At what strain along [0001] under uniaxial stress does the mean nearest-neighbour distance of InAg2Sn (P-6m2) come to 2.971 Å, within a tolerance of 0.002 Å? Calculations with PET-MAD-S 1.6 in UPET are used to find out. Calculations for this entry are available only at -1.5, -0.75, 0, +0.75 and +1.5 %.

The opening run is made at 0 % and comes out at 2.961 Å.

So far the result is too low. It is known that stretching a crystal usually moves its atoms apart, so +0.75 % is the natural next step, and it gives 2.970 Å.

The value is close enough to the target of 2.971 Å, which ends the search after two runs.